**Mean nearest-neighbour distance across crystals of space group I4/mmm: looking for a match to the target**

We looked for a crystal among 12 crystals of space group I4/mmm whose mean nearest-neighbour distance is 2.49 Å, within 0.03 Å, calculating one candidate at a time using TM in VASP 6.6.1. The mean atomic mass of every candidate is already known and is listed below.

```
candidate  mean atomic mass (u)
NbPd2                    101.92
Hf2N2O                    80.20
V2W                       95.24
TaCo2Si2                  71.00
CaAg2Ge2                  80.22
Zr2N2O                    45.29
Ca2VO4                    27.87
CaNi2Ge2                  60.54
CuRh2                     89.79
Sr3Ga2S6                  54.06
Ti2N2O                    27.95
CuPt2                    151.24
```

For crystals of space group I4/mmm, previous calculations suggest a simple rule: where the mean atomic mass is higher, the mean nearest-neighbour distance is mostly larger. The next candidate is picked accordingly. Starting with CaAg2Ge2, the calculated mean nearest-neighbour distance is 2.65 Å. Too high, so we looked for a lower mean atomic mass. The choice is CaNi2Ge2, whose mean atomic mass is 60.54 u, and the result is 2.50 Å. At 2.50 Å, the CaNi2Ge2 result meets the target, and two runs were needed in all.